### Setting the formation energy of TiCoGe (P-62m) through adjustment of the share of Ge replaced by Si

For TiCoGe (P-62m), the share of Ge replaced by Si is sought at which the formation energy equals -0.597 eV/atom within 0.010 eV/atom. The search uses PBE as implemented in VASP. Calculations can be run only at the following settings: 0, 33.3, 66.7 and 100 %.

Run one is made at 100 % and gives -0.788 eV/atom. Next is 33.3 %, which gives -0.655 eV/atom. It was chosen because the first run, at an extreme of the range, gave a value below the target, so only one side of the range was left to search.

Fitting a straight line to the last two results puts the target at roughly 4 %. The closest setting that can be used is 0 %, and it gives -0.593 eV/atom. This is within tolerance of the target, so the search ends here.